A formation energy of -0.934 eV/atom, within 0.040 eV/atom, is sought among 10 crystals that contain tin. The formation energy of each candidate is obtained separately from a PBE+D3(BJ) calculation in VASP. Earlier calculations give the mean nearest-neighbour distance of each candidate, as listed in the table below.

```json
[
  {"candidate": "HfSnTeSe3 (P3m1)", "mean nearest-neighbour distance (Å)": 2.73},
  {"candidate": "W3SnSe8 (Pmm2)", "mean nearest-neighbour distance (Å)": 2.56},
  {"candidate": "MgHg2SnO5 (P3m1)", "mean nearest-neighbour distance (Å)": 2.19},
  {"candidate": "SnS2 (Pa-3)", "mean nearest-neighbour distance (Å)": 2.58},
  {"candidate": "MgSnO3 (P4mm)", "mean nearest-neighbour distance (Å)": 2.01},
  {"candidate": "TiSn3Se5S3 (P3m1)", "mean nearest-neighbour distance (Å)": 2.62},
  {"candidate": "Hf2SnS6 (C2/m)", "mean nearest-neighbour distance (Å)": 2.53},
  {"candidate": "Sn4Te4SeS3 (P3m1)", "mean nearest-neighbour distance (Å)": 2.77},
  {"candidate": "W3SnSe4S4 (Pmm2)", "mean nearest-neighbour distance (Å)": 2.48},
  {"candidate": "ZnCdSn2O4 (P4/mmm)", "mean nearest-neighbour distance (Å)": 2.39}
]
```

For crystals that contain tin, earlier calculations indicate that where the mean nearest-neighbour distance is larger, the formation energy is mostly higher as well. This trend steers the search.

The first candidate is W3SnSe8, with a calculated formation energy of -0.306 eV/atom.

That is too high, so a crystal with a smaller mean nearest-neighbour distance is chosen next: MgHg2SnO5, whose mean nearest-neighbour distance is 2.19 Å. It gives -0.999 eV/atom.

To bring the result up, a crystal with a larger mean nearest-neighbour distance is needed, and ZnCdSn2O4, with a mean nearest-neighbour distance of 2.39 Å, gives -0.950 eV/atom.

The calculation for ZnCdSn2O4 gives -0.950 eV/atom, close enough to -0.934 eV/atom. In all, three runs were needed.